### Searching among crystals of four elements for a target maximum atomic spin moment

This section seeks, among 9 crystals of four elements, one whose maximum atomic spin moment is 1.67 μB within 0.09 μB. Each candidate is calculated in turn with PBE in GPAW with local orbitals. For each candidate, the density of states near the Fermi level is already known from earlier calculations and is given in the following table.

```
candidate   structure  DOS within 0.2 eV of the Fermi level (states/eV per atom)
InCoAu2Sn        P3m1                                                       0.86
CdCuGe2O6          R3                                                       0.35
Mn2BeSeS2        P3m1                                                       0.29
Co2Cu4PdPt       P4mm                                                       0.72
MnIrBi2O6        P4mm                                                       0.36
CoIrBi2O6        P4mm                                                       0.71
Mn4AlGaC4        C2/m                                                       0.67
MnCu2SnS4       I-42m                                                       0.13
InCoAu2Bi        P3m1                                                       0.89
```

Earlier results for crystals of four elements show that those with a higher density of states near the Fermi level mostly have a smaller maximum atomic spin moment. This guides the choice among the candidates.

The first candidate is Mn2BeSeS2, with a maximum atomic spin moment of 4.21 μB. The result is too high, so the next candidate should have a higher density of states near the Fermi level: InCoAu2Sn, at 0.86 states/eV per atom, which gives 1.69 μB. InCoAu2Sn meets the target with 1.69 μB, after two runs.